Question: which of 12 crystals of three elements reaches a minimum direct gap of 1.59 eV, to within 0.08 eV? Candidates are run one after another with r2SCAN+rVV10 in VASP 6.6.1. For the structures, we relied on a prior relaxation with PBEsol.

The mean atomic mass is already known for every candidate and is listed below.

\begin{tabular}{lr}
\hline
candidate & mean atomic mass (u) \\
\hline
ScInN2 (C2/m) & 46.95 \\
Ba2ZnN2 (I4/mmm) & 73.61 \\
BaLiP (P-62m) & 58.41 \\
HfSi2N4 (R3m) & 41.53 \\
In4AsP3 (P3m1) & 78.39 \\
GaAlAs2 (P3m1) & 61.64 \\
BaHfN2 (R3m) & 85.96 \\
Si3SnO8 (C2) & 27.58 \\
InTlTe2 (I4/mcm) & 143.60 \\
GeSn3Te4 (R3m) & 117.39 \\
Cd4HgTe5 (R3m) & 128.82 \\
MgCdTe2 (I-42d) & 97.98 \\
\hline
\end{tabular}

In earlier results for crystals of three elements, the ones with a higher mean atomic mass have mostly had a smaller minimum direct gap. We use this to pick the next candidate.

A first calculation for GeSn3Te4 gives a minimum direct gap of 0.15 eV. The result is below the target, so the next candidate should have a lower mean atomic mass. Ba2ZnN2, with 73.61 u, comes out at 0.63 eV. That is too low, so next comes a crystal with a lower mean atomic mass: HfSi2N4, at 41.53 u. It gives 2.75 eV. A linear estimate from the last two results points to a mean atomic mass of about 59.08 u. The closest remaining candidate is BaLiP, at 58.41 u, and it gives 0.99 eV. From the last two results, a straight line suggests a mean atomic mass of roughly 52.66 u. We try ScInN2 (46.95 u), the nearest remaining, and get 1.61 eV. That matches the target of 1.59 eV, so the search ends here.